This entry follows a search among 13 crystals that contain indium for a formation energy of -0.2569 eV/atom, to within 0.0600 eV/atom. Each candidate was calculated in turn with PBE in VASP 6.6.1. For each candidate the mean atomic mass is already known. It is listed here.

| candidate | mean atomic mass (u) |
|---|---|
| Al3GaIn2Sb6 (C2) | 92.6 |
| Al2In2S3O3 (R3) | 42.8 |
| GaIn2Sb3 (Cc) | 110.8 |
| In2CdSe4 (I-42m) | 94.0 |
| TmIn7Co2 (I4/mmm) | 109.1 |
| Al4In3As6P (Cm) | 66.6 |
| In2Au (antifluorite) | 142.2 |
| Ga2InBSb4 (P3m1) | 94.0 |
| SrIn3Ni2Au (Pmmn) | 106.6 |
| Al3In3AsP5 (P1) | 54.6 |
| CsInCl3 (Fm-3m) | 70.8 |
| Al3In2As5 (R3m) | 68.5 |
| InCuF4 (R-3m) | 42.4 |

Earlier results for crystals that contain indium show that those with a higher mean atomic mass mostly have a higher formation energy. This guides the choice of the next candidate. A first calculation for Al3In3AsP5 yields a formation energy of -0.4009 eV/atom. Too low, so we looked for a higher mean atomic mass. The choice is Al4In3As6P, whose mean atomic mass is 66.6 u, and the result is -0.3772 eV/atom. Below the target, so the search turns to a higher mean atomic mass. For CsInCl3, with a mean atomic mass of 70.8 u, the result is -1.4929 eV/atom. With CsInCl3 the value went the wrong way, contrary to the rule of thumb. Clearly the mean atomic mass does not decide everything, and the search goes on. Since the value is too low, the next candidate should have a higher mean atomic mass. That is In2Au, at 142.2 u, and it yields -0.2420 eV/atom. The search is finished: this is the crystal that was sought, found after four runs.